Among 14 sheets that contain niobium, one with a work function of 5.60 eV, within 0.03 eV, is sought. Candidates are calculated one at a time with PBE+D3(BJ) in GPAW.

The following values of mean nearest-neighbour distance for the candidates come from earlier calculations.

```
candidate,form,mean nearest-neighbour distance (Å)
ScNbS4,single layer,2.46
ScNbSe4,2 layers,2.59
NbWSe4,2 layers,2.55
Nb2WMoS8,single layer,2.42
NbWMoS6,single layer,2.42
NbGaSe2S2,single layer,2.44
Nb3Br8,single layer,2.63
Nb4FeSe8,single layer,2.50
NbSeS,2 layers,2.51
NbSnSeS3,single layer,2.49
NbSnS4,single layer,2.50
Nb3MoS8,single layer,2.44
NbSbSe4,single layer,2.62
TaNbO4,single layer,2.03
```

Within sheets that contain niobium, mean nearest-neighbour distance and work function mostly move in opposite directions in earlier results, with a larger mean nearest-neighbour distance giving a smaller work function. This guides which candidate comes next. The first candidate is Nb3MoS8, and its work function comes out as 6.08 eV. The result is too high. Next is NbWSe4, whose mean nearest-neighbour distance is larger at 2.55 Å, and it gives 5.44 eV. Linear estimate from the last two results: a mean nearest-neighbour distance of about 2.52 Å. The closest remaining candidate is NbSeS, at 2.51 Å, giving 5.60 eV. Its result matches the target of 5.60 eV within the tolerance, and the search stops after three runs.